Calculations with PBE0 in VASP, one candidate at a time, look for a band gap of 4.712 eV within 0.300 eV among 11 crystals that contain rubidium. Before these calculations, all structures were relaxed with PBE. The candidates with their known mean atomic mass:

```
candidate   structure  mean atomic mass (u)
RbTlF4         P4/mbm                  61.0
Rb2CdSnI6        P4/m                 116.3
RbBF4          P4/mbm                  28.7
RbAu3O2         P-3m1                 118.1
CsRbCdSnI6       P2/m                 121.1
RbNaH2O2           Pm                  23.7
Rb3K3Ag2O2       Pmmm                  62.1
RbLi3O2         P-3m1                  23.0
RbScF4         P4/mbm                  34.4
RbBa2PCl2       P-6m2                  77.0
RbK3Te4Se        Ima2                  88.0
```

Earlier results for crystals that contain rubidium show that a higher mean atomic mass mostly goes with a smaller band gap. This guides the choice of candidates.

First candidate: RbBa2PCl2, 2.632 eV. Since the result falls short, the next pick has a lower mean atomic mass: RbScF4 at 34.4 u, yielding 9.295 eV. The last two results, joined linearly, point to a mean atomic mass of about 63.7 u. Of those left, Rb3K3Ag2O2 is closest (62.1 u). Result 1.745 eV. By a straight line through the last two results, the target lies near a mean atomic mass of 51.2 u. RbTlF4, at 61.0 u, comes nearest and gives 4.556 eV. Match found after four runs: this crystal meets 4.712 eV within tolerance.